### Searching crystals of space group Cm for a target minimum direct gap

Which of 12 crystals of space group Cm has a minimum direct gap of 1.268 eV, within 0.100 eV? To find out, we calculate the minimum direct gap with PBE in SIESTA for one candidate after another. The crystal structures were relaxed beforehand with a different method, PBEsol.

Each candidate's mean atomic mass is known in advance and appears in the table below.

```
candidate    mean atomic mass (u)
AlGaO3                       28.9
Sc3GaInN5                    38.9
La3YO6                       60.2
Y4Sc2GaInN8                  46.4
In6SbAsP4                    84.1
Al6SbAsP4                    40.2
Ga6SbAsP4                    61.6
Al8AsP7                      31.7
Ga5SbAs4                     77.0
YAl2Ga2InP6                  48.6
YSc4InN6                     39.0
ScAlGa2O6                    30.7
```

The choice is guided by what earlier results show for crystals of space group Cm: where the mean atomic mass is higher, the minimum direct gap is mostly smaller.

For the first candidate, In6SbAsP4, the minimum direct gap comes out as 0.217 eV.

The value lies below the target. The next candidate, Ga6SbAsP4, has a lower mean atomic mass of 61.6 u and yields 0.879 eV.

A straight line through the last two results puts the target at a mean atomic mass of about 48.4 u. Of the remaining candidates, YAl2Ga2InP6 comes nearest (48.6 u), and it gives 1.319 eV.

The result for YAl2Ga2InP6 is 1.319 eV, which meets the target of 1.268 eV after three runs.